Sought: the share of S replaced by Te that gives HfSnS4 (P2/m) a lattice parameter b of 3.624 Å ± 0.008 Å. Method: r2SCAN+D3(BJ). Program: VASP 6.6.1. Calculations are available only at 0, 25, 50, 75 and 100 %.

At 50 %, the calculation yields 3.737 Å. The value exceeds the target. One run does not show which way to go, so the next is at 100 %, giving 3.963 Å. A straight line through the last two runs reaches the target at about 25 %. The nearest available setting is 25 %, which gives 3.650 Å. A further step in the same direction, to 0 %, gives 3.629 Å. The value of 3.629 Å at 0 % lies within the tolerance, and the search ends after four runs.